The aim is to identify, among 11 crystals that contain lead, one with a maximum zone-centre phonon frequency without LO shift of 441 cm⁻¹ (within 30 cm⁻¹), calculating candidates one after another with MACE-MPA-0 in MACE 0.3.16.

Earlier calculations provide the mean nearest-neighbour distance of each candidate, as given in the table below.

| candidate | structure | mean nearest-neighbour distance (Å) |
|---|---|---|
| Si3Ge2PbC2 | Cm | 2.134 |
| MgSnPbS3 | P3m1 | 2.809 |
| HfTiSnPbO6 | F-43m | 2.164 |
| LiPb2BiO6 | R3 | 2.199 |
| CaLiNbPbO6 | F-43m | 2.194 |
| PbBiSbTe4 | I-4m2 | 3.091 |
| HfNbPb2O6 | I4mm | 2.119 |
| Li2SiPbO4 | P3_121 | 1.869 |
| InPbI3 | Cmcm | 3.318 |
| ZrTi2Pb3S9 | P-3m1 | 2.505 |
| BaPb2 | CdI2 type | 3.271 |

Among crystals that contain lead, a larger mean nearest-neighbour distance has mostly gone with a lower maximum zone-centre phonon frequency without LO shift in earlier results, and the choice of candidates follows this trend.

The search opens with HfNbPb2O6, whose maximum zone-centre phonon frequency without LO shift comes out at 694 cm⁻¹.

As the value is above the target, ZrTi2Pb3S9 is chosen next for its larger mean nearest-neighbour distance of 2.505 Å, and it gives 456 cm⁻¹.

Hence this crystal is the one being looked for, and no further candidates need to be examined.